**Finding the right pressure for a chosen mean nearest-neighbour distance in SrTiO3 (cubic perovskite)**

We look for the pressure that gives SrTiO3 (cubic perovskite) a mean nearest-neighbour distance of 2.129 Å, within 0.001 Å. Each run is a PET-OMat-S calculation in UPET. Runs were possible at a fixed set of settings only. These were 0, 1.5, 3, 4.5 and 6 GPa.

A first calculation at 0 GPa gives 2.135 Å.

The current value is too high. Here the physics helps, since pressure usually brings the atoms closer together. The next setting is therefore 3 GPa. It gives 2.123 Å.

A straight line through the last two runs hits the target at about 1.5 GPa. The nearest available setting is 1.5 GPa. It gives 2.129 Å.

The target is reached, and the search ends after three runs.